Runs with PBEsol in VASP are used to pin down the share of Al replaced by In at which the formation energy of Al4Sb3As (P-43m) equals -0.1056 eV/atom, to within 0.0040 eV/atom. Worth bearing in mind that runs are limited to 0, 25, 50, 75 and 100 %.

A first calculation at 50 % comes out at -0.1208 eV/atom.

That is too low, and one run does not show which way to go, so a second run is made at 100 %. It gives -0.0890 eV/atom.

The last two runs, joined by a straight line, point to roughly 74 %. Running at 75 %, the nearest available, gives -0.1031 eV/atom.

This meets the target of -0.1056 eV/atom to within the tolerance, and the search ends.

Full list of runs, earliest at the top:

| share replaced (%) | formation energy (eV/atom) |
|---|---|
| 50 | -0.1208 |
| 100 | -0.0890 |
| 75 | -0.1031 |